Searching among sheets that contain selenium for a target effective hole mass

Which of 11 sheets that contain selenium has an effective hole mass of 0.284 mₑ, to within 0.020 mₑ? To answer this, the effective hole mass is calculated with LDA in GPAW for one candidate at a time. Relaxation of the crystal structures was carried out in advance with rev-vdW-DF2. The table below lists the band gap of each candidate, taken from earlier calculations.

| candidate | form | band gap (eV) |
|---|---|---|
| GeSnSeS | 3 layers | 0.6 |
| Ge2TeSe | 3 layers | 0.4 |
| ScGe2SbSe5 | single layer | 0.7 |
| Sn4Te2SeS | single layer | 0.6 |
| WTeSe | single layer | 1.4 |
| Ge4TeSeS2 | single layer | 1.1 |
| Ge2Sn2Se3S | single layer | 0.8 |
| MoTeSe | 3 layers | 0.5 |
| ZnSnSeS | 2 layers | 1.2 |
| Sn2TeSe | single layer | 0.4 |
| Mo2SeS3 | single layer | 1.6 |

For sheets that contain selenium, earlier results suggest that a larger band gap usually accompanies a larger effective hole mass, and the candidates are chosen with this in mind. GeSnSeS is calculated first and gives 0.546 mₑ. The result lies above the target. A candidate with a smaller band gap is therefore selected, namely Ge2TeSe, at 0.4 eV, and its calculation yields 0.289 mₑ. This crystal thus satisfies the criterion, and the search ends here.